## Picking a crystal from the crystals of space group P3m1 by its density

I want to find which of 13 crystals of space group P3m1 has a density of 4.1 g/cm³, within 0.2 g/cm³. I calculate the density for one candidate at a time with PBE in GPAW.

The mean atomic mass is already known for every candidate and is listed below.

| candidate | mean atomic mass (u) |
|---|---|
| Mg2CdTe2Se | 83 |
| InCuPd | 95 |
| Cd6Te2SeS3 | 92 |
| TaCrCo | 97 |
| ZnCdSeS | 72 |
| ZnPbSe2 | 108 |
| SrGaSiH | 47 |
| Li6AlPb5 | 92 |
| Nb2Ge3Pb4C3 | 106 |
| HfNbN2 | 75 |
| Al3In3P2N4 | 45 |
| ZrTaN2 | 75 |
| Zn6Se5S | 68 |

Among crystals of space group P3m1, a higher mean atomic mass has mostly gone with a higher density in earlier results, so I let that guide the choice.

First run: ZnCdSeS, with a density of 4.9 g/cm³. Too high. I moved to Zn6Se5S, whose mean atomic mass is lower (68 u), and got 4.9 g/cm³. The result is above the target, so I picked SrGaSiH, with a lower mean atomic mass of 47 u. Result: 4.0 g/cm³. This is within tolerance, so the search ends here after three runs.